Question: at which biaxial strain in its plane does the ionisation energy of NbReS4 (single layer) reach 5.865 eV, within 0.007 eV? Calculations with r2SCAN in GPAW 26.7.0 answer it. The crystal structures were relaxed beforehand with a different method, PBE. Runs can be made only at 0, +0.8, +1.6 and +2.4 %. Settings in between cannot be run.

A first calculation at 0 % yields 5.916 eV. The first run used a setting at one end of the range. Its result was too high. Only settings on one side remain. The next run uses +1.6 % and gives 5.819 eV. Draw a straight line through the last two results. It meets the target at roughly +0.84 %. Next run: +0.8 %, giving 5.866 eV. That meets the tolerance, and the search stops after three runs.